# Density of AlInP2 (P3m1) as a function of biaxial strain in the (0001) plane

At which biaxial strain in the (0001) plane does the density of AlInP2 (P3m1) reach 3.67 g/cm³, to within 0.01 g/cm³? Calculations with PBEsol in Quantum ESPRESSO answer this. Calculations are limited to -1.6, -0.8, 0, +0.8 and +1.6 %.

First run at 0 %: the result is 3.71 g/cm³.
The value so far is too high. Since stretching a crystal usually lowers its density, the next setting is +1.6 %, on the side this points to. It gives 3.62 g/cm³.
Drawing a straight line through the last two results puts the target near +0.71 %. At +0.8 %, the nearest available, the value is 3.67 g/cm³.
That is within the tolerance, so the search ends here.